**Biaxial strain in the (001) plane and the band gap of ZnGa2CdCu2S6 (P1)**

evGW0@PBEsol calculations in VASP 6.6.1 locate the biaxial strain in the (001) plane that gives ZnGa2CdCu2S6 (P1) a band gap of 1.352 eV, within 0.008 eV. We relax all structures with HSE06 before these calculations. The available runs cover -2.4, -1.2, 0 and +2.4 % and no settings in between.

At 0 %, the first run yields 1.302 eV. With the value too low and only one run done, we test +2.4 % to find the direction. It returns 1.130 eV. A linear estimate from the last two results points to roughly -0.7 %, so the next run goes to -1.2 %, the closest available setting, and returns 1.348 eV. This is close enough to 1.352 eV to meet the tolerance, so no further runs follow.